The task is to find, among 14 crystals that contain gallium, a crystal with a Young's modulus of 32 GPa, within 8 GPa. We calculate the Young's modulus for one candidate after another, with MACE-MPA-0+D3(BJ) in MACE. The following table gives the mean nearest-neighbour distance for each candidate, as obtained in earlier calculations.

\begin{tabular}{lrr}
\hline
candidate & structure & mean nearest-neighbour distance (Å) \\
\hline
GaAlSb2 & P-4m2 & 2.65 \\
LuGaO3 & R3c & 1.99 \\
Al6GaP7 & Cm & 2.36 \\
Al2GaIn5Sb2P6 & Pm & 2.50 \\
ScAlGaInO6 & Cm & 1.91 \\
Al3Ga3P5N & Cm & 2.21 \\
GaInSb2 & R3m & 2.70 \\
YSc9Ga2N12 & C2/m & 2.19 \\
Ga4SbAs2P & P3m1 & 2.45 \\
ZnGa6SiN8 & Pm & 1.89 \\
ScGaIn2Sb4 & P3m1 & 2.76 \\
Sc3Zn2GaO8 & R-3m & 2.03 \\
AlGa2Sb3 & P3m1 & 2.65 \\
YAlGaN3 & Cm & 1.96 \\
\hline
\end{tabular}

Among crystals that contain gallium, a larger mean nearest-neighbour distance has mostly gone together with a lower Young's modulus in earlier results. This helps us decide which candidate to try next.

We start the search with GaAlSb2 and obtain 68 GPa.

This is too high, so we turn to a crystal with a larger mean nearest-neighbour distance: ScGaIn2Sb4, whose mean nearest-neighbour distance is 2.76 Å. It gives 29 GPa.

That matches the target of 32 GPa, so this is the crystal we wanted, and the search is complete after two runs.